Looking through crystals that contain niobium for a given volume per atom

Among 13 crystals that contain niobium, I searched for one with a volume per atom of 20.0 Å³, within 0.4 Å³. The calculations used PET-OMat-S in UPET, one candidate per run. Below is the mean atomic mass of each candidate, known before the search.

```
candidate    structure  mean atomic mass (u)
Ta3Nb2VN6         P31m                    72
TaNbW2S8          Cmmm                    75
TiNb2MoN4         P2/m                    48
Nb2CoNi2Si4       P3m1                    53
ZrNbW2Si4           Pm                    83
Nb6Co7            R-3m                    75
Zr3Ti4NbSi8       Pmm2                    49
Hf3Nb4            Fmm2                   130
ZrTi3Nb2N6      P4/mmm                    42
ErNbMo4          F-43m                   107
Ti2NbAl6          C222                    39
Hf2TiNbO8         Cmm2                    52
Ti2Nb3N5         P-6m2                    44
```

For crystals that contain niobium, earlier results link the two properties. Those with a higher mean atomic mass mostly have a larger volume per atom. I picked candidates on that basis.

The search began with TiNb2MoN4. That gives 10.6 Å³.

This falls short. Hf3Nb4 has a higher mean atomic mass, 130 u, so I tried it next. It gives 19.9 Å³.

So this is the crystal that meets 20.0 Å³.